At what pressure does the mean nearest-neighbour distance of CdS (zinc blende) reach 2.4584 Å, within 0.0040 Å? Calculations with PBEsol in Quantum ESPRESSO 7.5 answer this. No setting other than 0, 2, 4, 6 and 8 GPa is open for a run.

Starting at 8 GPa gives a value of 2.4412 Å.

A value that is too low calls for a change of setting. It is known that pressure usually brings the atoms closer together. This points to 6 GPa. With 6 GPa, the value is 2.4591 Å. This is within the tolerance of the target. The search ends.